The aim is to find the pressure that gives Rb2SnCl6 (Fm-3m) a maximum zone-centre phonon frequency without LO shift of 310.1 cm⁻¹, within 0.9 cm⁻¹. This is worked out with a series of calculations using PBEsol in GPAW. Results can be obtained for 0, 0.5, 1, 1.5 and 2 GPa and nothing in between.

To begin with, a run at 0 GPa gives 301.6 cm⁻¹. The opening run sat at one end of the range of settings, and its value was too low. With only one direction left to explore, we move to 0.5 GPa, which produces 305.5 cm⁻¹.

The last two runs, joined by a straight line, reach the target at roughly 1.09 GPa. So the next run is at 1 GPa, the nearest setting available, giving 310.1 cm⁻¹. That is within the tolerance, so the search ends here after three runs.